A search over share of Ga replaced by Al for the wanted lattice parameter a of Ga2In2SeS3 (single layer)

Which share of Ga replaced by Al brings the lattice parameter a of Ga2In2SeS3 (single layer) to 3.735 Å? We accept anything within 0.001 Å. To find out, we run PBEsol in VASP. Nothing between the listed points is computed. The available settings are 0, 25, 50, 75 and 100 %.

First try: 50 %. That gives 3.732 Å. This falls short. One run cannot show the direction, so we check 0 %. It gives 3.739 Å.

A linear estimate from the last two points puts the target near 29 %. We run at 25 %, the closest available setting. That gives 3.735 Å. That result falls inside the tolerance. The search ends here, with three runs in total.